**Screening films with (001) faces by ionisation energy**

This search runs through 14 films with (001) faces, one calculation at a time, until one has an ionisation energy of 5.693 eV, within 0.100 eV. All calculations use HSE06@PBE in GPAW 26.7.0. These calculations start from structures that had already been relaxed, using PBEsol rather than the method applied here.

Here is the band gap for each candidate, as found in earlier calculations.

| candidate | crystal structure | film | band gap (eV) |
|---|---|---|---|
| BaSe(001) | rock salt | 16.4 Å | 2.69 |
| CsHgSe(001) | – | 7 Å, Cs at the surface | 1.59 |
| Na2CdSnS4(001) | I-42m | 16.4 Å | 1.51 |
| GaN(001) | rock salt | 12.7 Å | 1.19 |
| RbF(001) | rock salt | 8.4 Å | 6.79 |
| SrS(001) | rock salt | 14.9 Å | 3.50 |
| SiGeO4(001) | P2_1/c | 7.0 Å | 4.83 |
| MgSiO3(001) | C2/c | 7.4 Å | 4.86 |
| AlGaO3(001) | C2/m | 11.1 Å | 3.68 |
| NaH(001) | rock salt | 12.0 Å | 4.11 |
| TaAlO4(001) | P2/c | 4.9 Å | 4.58 |
| Mg2PbSe3(001) | – | 9 Å, Mg at the surface | 0.85 |
| Pb2P2S7(001) | C2 | 7.3 Å | 2.98 |
| Ta2SbN5(001) | – | 10 Å, Sb at the surface | 1.48 |

In earlier results for films with (001) faces, the band gap and the ionisation energy have mostly risen together, so that a larger band gap meant a higher ionisation energy. The search follows this trend. First in line is GaN(001), with a result of 5.367 eV. Since the value falls short, the search moves to Na2CdSnS4(001), whose band gap of 1.51 eV is larger. It gives 6.886 eV. This is too high, so the next candidate should have a smaller band gap: Ta2SbN5(001), with 1.48 eV. It gives 5.716 eV. This result is within the tolerance, and so this crystal is the answer to the search.